The minimum direct gap of SnSe2 (CdI2 type) was to be brought to 1.772 eV, within 0.010 eV, by choosing the number of layers. Each run used HSEsol in VASP 6.6.1. The geometries came from an earlier relaxation with PBE+D3(BJ). Runs were possible only at 1, 2, 3 and 4 layers.

The first run, at 4 layers, gave 1.494 eV.
An initial value below the target, obtained at the limit of the range, left settings on only one side to try. Next was 3 layers: 1.541 eV.
Since the last step had not gone far enough, the search continued to 1 layer, which gave 1.770 eV.
This was close enough to 1.772 eV to end the search. In total it took three runs.